The question is which of 10 crystals that contain lutetium has a minimum direct gap of 2.200 eV, to within 0.100 eV. We answer it with PBEsol calculations in the unnamed plane-wave code, one candidate at a time.

Earlier calculations provide the formation energy for every candidate, as the following table shows.

| candidate | structure | formation energy (eV/atom) |
|---|---|---|
| LuTaO4 | Cmc2_1 | -3.19 |
| LaLuY2O6 | I-42m | -3.23 |
| LuYGa2O6 | Imm2 | -2.73 |
| LuBiO4 | C2/c | -2.05 |
| LaLuAl2O6 | I-42m | -3.34 |
| LaLuIn2O6 | I-42m | -2.35 |
| LaLuGa2O6 | I-42m | -2.69 |
| LuZr2AlO7 | Imma | -3.04 |
| LuTaO4 | Pmn2_1 | -3.13 |
| LuScSi2O7 | C2 | -3.26 |

Earlier results for crystals that contain lutetium show that those with a higher formation energy mostly have a smaller minimum direct gap, and this trend guides the choice among the candidates.

We start with LuTaO4 (Pmn2_1), whose minimum direct gap comes out at 4.441 eV. This is too high, so we turn to a crystal with a higher formation energy: LaLuGa2O6, with -2.69 eV/atom, gives 3.838 eV. The value exceeds the target, and we choose LuBiO4, whose formation energy is higher at -2.05 eV/atom. It gives 0.592 eV. A linear estimate from the last two points suggests a formation energy near -2.37 eV/atom. The closest remaining candidate is LaLuIn2O6, at -2.35 eV/atom, giving 2.188 eV. This crystal meets the requirement, and no further candidates need checking.